The task is to find the pressure that brings the band gap of AuBr (I4_1/amd) to 1.35 eV. A deviation of up to 0.04 eV is accepted. We use PBE in GPAW. Only the settings 0, 2, 4 and 6 GPa are available for runs.

We start at 0 GPa. The result is 1.98 eV.

The search started from an extreme setting. That run gave a value that was too high. All remaining settings therefore lie on one side. The next choice was 2 GPa, which gave 1.75 eV.

By a linear estimate from the last two runs, the target lies near 5.5 GPa. The closest setting is 6 GPa. Its result is 1.09 eV.

Drawing a straight line through the last two results gives about 4.4 GPa. The run at 4 GPa, the nearest setting, yields 1.34 eV.

The target of 1.35 eV is reached at 4 GPa, with 1.34 eV.